# Searching among zirconium-doped crystals that contain oxygen for a particular change in volume per atom

Which of 10 zirconium-doped crystals that contain oxygen has a change in volume per atom of 2.705 %, within 0.200 %? I calculated the change in volume per atom with PET-OMat-S+D3(BJ) in UPET, one candidate at a time.

I started from earlier calculations, which provide the distance to the site's neighbours of every candidate, as listed below.

```
candidate,crystal structure,defect,mean distance to neighbours (Å)
LaAlO3,Imma,"Zr-doped, cell of 40 atoms",2.594
ScIn3O6,R3,"Zr-doped, cell of 40 atoms",2.129
LuYO3,P3m1,"Zr-doped, cell of 30 atoms",2.208
HfTiO4,P-42_1m,"Zr-doped, cell of 24 atoms",2.089
SrTiO3,cubic perovskite,"Zr-doped, cell of 35 atoms",2.056
Hf3TiO8,I-42m,"Zr-doped, cell of 24 atoms",2.057
Na3VO4,I-42m,"Zr-doped, cell of 32 atoms",1.966
LuScTa2O8,P2,"Zr-doped, cell of 24 atoms",2.114
Sr3Ti2O7,I4/mmm,"Zr-doped, cell of 48 atoms",2.057
La2O3,P-3m1,"Zr-doped, cell of 30 atoms",2.256
```

Earlier results offer a useful hint for zirconium-doped crystals that contain oxygen. Those with a larger distance to the site's neighbours mostly have a smaller change in volume per atom, so I chose with that in mind.

I started with Zr-doped La2O3, which gives -2.663 %. The result is below the target, so I picked Zr-doped Na3VO4, whose distance to the site's neighbours is smaller at 1.966 Å. It gives 2.973 %. Since the value is too high, I chose Zr-doped SrTiO3, with a distance to the site's neighbours of 2.056 Å, which is larger. The result is 2.649 %. With this, the search is over: this crystal is the one I was after.